Calculations with PBEsol in VASP were used to find the biaxial strain in the (0001) plane at which the c-axis Drude plasma energy of NbN (NiAs type) is 4.08 eV, within 0.03 eV. The setting can only take the values -2.4, -1.2, 0, +1.2 and +2.4 %.

First run, at +2.4 %: 4.25 eV.

Too high at the extreme setting means the remaining settings are all on one side. The next run uses +1.2 % and returns 4.09 eV. This meets the target within the tolerance. Total: two runs.